Question: which share of Ba replaced by Pb gives BaSe (rock salt) a band gap of 1.774 eV, within 0.080 eV? It is answered by runs with PBEsol in Quantum ESPRESSO 7.5. Results can be obtained for 0, 25, 50, 75 and 100 %, and for no other settings.

Starting at 75 %, the result is 0.454 eV. That is too low, and one run alone does not show which way to go, so a second run is made at 50 %. It gives 0.988 eV. Further in the same direction, at 0 %, the result is 1.823 eV. Since this lies within the tolerance of the target value, no further runs are needed. By interpolation, the setting for exactly 1.774 eV is about 2.9 %.